**BiSBr (Pnma): finding the biaxial strain in the (010) plane that gives the wanted minimum direct gap**

Here the goal is a minimum direct gap of 1.952 eV for BiSBr (Pnma), within 0.006 eV, and the setting to vary is biaxial strain in the (010) plane. All runs use PBE+D3(BJ) in VASP 6.6.1. Settings other than -2, -1, 0, +1 and +2 % could not be run, so only those values are covered.

I began at 0 % and got 1.988 eV. To see which way to go from a value that is too high, a second run at +1 % is needed. It gives 2.008 eV. Based on a straight line through the previous two runs, about -1.8 % should do it. Running at -2 %, the nearest option, gives 1.921 eV. Drawing a straight line through the last two points puts the target near -0.9 %. At -1 %, the closest setting available, the result is 1.953 eV. Close enough: the result is within tolerance, and four runs were needed in total.